# A target electron affinity among films that contain indium

Which of 12 films that contain indium has an electron affinity of 4.078 eV, within 0.030 eV? The electron affinity is calculated with HSE03 in VASP, one candidate at a time. Before these calculations, all structures had been relaxed with PBEsol. Each candidate's band gap is known from earlier calculations and appears in the following table.

\begin{tabular}{lrrr}
\hline
candidate & crystal structure & film & band gap (eV) \\
\hline
In3As2N(100) & Imm2 & 4.0 Å & 2.1 \\
GaInAs2(11-20) & R3m & 10.4 Å & 1.2 \\
Al4InP5(11-20) & R3m & 7.8 Å & 1.9 \\
In2SbP(110) & – & 8 Å, Sb at the surface & 0.9 \\
AlIn2Sb2As(11-20) & P3m1 & 6.6 Å & 0.6 \\
GaInSb2(11-20) & P3m1 & 6.7 Å & 0.9 \\
In3AsP2(11-20) & P3m1 & 10.5 Å & 1.4 \\
In2AsP(110) & – & 9 Å, P at the surface & 1.4 \\
InAs(110) & zinc blende & 12.9 Å & 1.1 \\
In3Sb2P(010) & Imm2 & 20.1 Å & 0.7 \\
GaIn2As3(100) & I-4m2 & 6.3 Å & 0.6 \\
AlGaInAs3(10-10) & – & 7 Å, As at the surface & 1.4 \\
\hline
\end{tabular}

Among films that contain indium, a larger band gap mostly goes with a smaller electron affinity, according to earlier results. The choice of candidate follows this.

First up is AlGaInAs3(10-10), with a result of 3.744 eV. The result is too low. Next is In2SbP(110), whose band gap is smaller at 0.9 eV, and it gives 3.624 eV. Against expectation, the value for In2SbP(110) moves off target. Other factors besides band gap play a part, and the search goes on. Since the value is too low, AlIn2Sb2As(11-20) follows, with its smaller band gap of 0.6 eV. The result is 4.546 eV. Since the value is too high, In3Sb2P(010) follows, with its larger band gap of 0.7 eV. The result is 4.070 eV. This crystal meets the target within the tolerance, which ends the search.